**A screen of crystals that contain gallium for a desired volume per atom**

This section seeks, among 10 crystals that contain gallium, a crystal whose volume per atom equals 23.52 Å³ to within 0.50 Å³, with each candidate calculated in turn using PET-MAD-S 1.6+D3(BJ) as implemented in UPET 0.3.1. For all candidates the mean atomic mass is known in advance, as the following table shows.

```
candidate,structure,mean atomic mass (u)
GaIn2SbP2,P3m1,81
Ga2HgS4,I-4,67
Ga5InN6,R3,46
GaInP2,P3m1,62
AlGa4InAs6,P3m1,73
Ga2In3As4P,Imm2,81
Ga2SeS,Cm,63
Al2GaIn3N6,Cm,46
Ga2In2SeS3,P3m1,68
AlGaAu2S4,I-4,77
```

Among crystals that contain gallium, a higher mean atomic mass has mostly gone together with a larger volume per atom in earlier results, which provides a guide for the search.

Starting with Al2GaIn3N6, the calculation gives a volume per atom of 12.87 Å³. This falls short of the target, and the search therefore turns to a crystal with a higher mean atomic mass, namely AlGa4InAs6 (73 u). Its result is 23.40 Å³. This crystal thus meets the target of 23.52 Å³, which concludes the search.